Density of Mn2FeNi9 (Cmmm) as a function of biaxial strain in the (001) plane

The target is a density of 8.44 g/cm³ for Mn2FeNi9 (Cmmm), to within 0.01 g/cm³. The setting varied is biaxial strain in the (001) plane, and each run uses MEAM in LAMMPS 22 Jul 2025. Of all possible settings, only -2, -1, 0, +1 and +2 % are covered by calculations.

At −2 %, the starting point, the result is 8.66 g/cm³.

At this point the value is too high. From physics, stretching a crystal usually lowers its density, so −1 % comes next, with a result of 8.59 g/cm³.

A straight line through the last two runs reaches the target at about +1.1 %. The nearest available setting is +1 %, which gives 8.45 g/cm³.

Here the result is close enough to 8.44 g/cm³ to fall within the tolerance, which ends the search.